Our goal is a formation energy of -0.5276 eV/atom, within 0.0400 eV/atom, among 8 crystals of four elements. We compute the formation energy of one candidate after another with MACE-MPA-0 in MACE.

We already know the mean nearest-neighbour distance of each candidate from previous calculations. The values are as follows.

```json
[
  {"candidate": "HfNbV2N4 (P4/mmm)", "mean nearest-neighbour distance (Å)": 2.115},
  {"candidate": "MnNi4Pd2Pt (Pmmm)", "mean nearest-neighbour distance (Å)": 2.608},
  {"candidate": "Sc2Al4FeGe2 (I4/mmm)", "mean nearest-neighbour distance (Å)": 2.569},
  {"candidate": "Sc2Hf3BC4 (R3m)", "mean nearest-neighbour distance (Å)": 2.314},
  {"candidate": "CsAlTeS (Pmm2)", "mean nearest-neighbour distance (Å)": 2.668},
  {"candidate": "Ca3Li3CdPb (R-3m)", "mean nearest-neighbour distance (Å)": 3.367},
  {"candidate": "SrCaZr2O6 (Fm-3m)", "mean nearest-neighbour distance (Å)": 2.262},
  {"candidate": "AlInAg2Se4 (Aem2)", "mean nearest-neighbour distance (Å)": 2.491}
]
```

For crystals of four elements, earlier results link a larger mean nearest-neighbour distance to a higher formation energy in most cases. We let this steer the search.

1. The first candidate is Sc2Hf3BC4. It gives -0.6410 eV/atom.
2. That is too low, so we turn to a crystal with a larger mean nearest-neighbour distance: AlInAg2Se4, with 2.491 Å. It gives -0.5000 eV/atom.

The result lies within the tolerance of the target, which makes this the crystal we seek.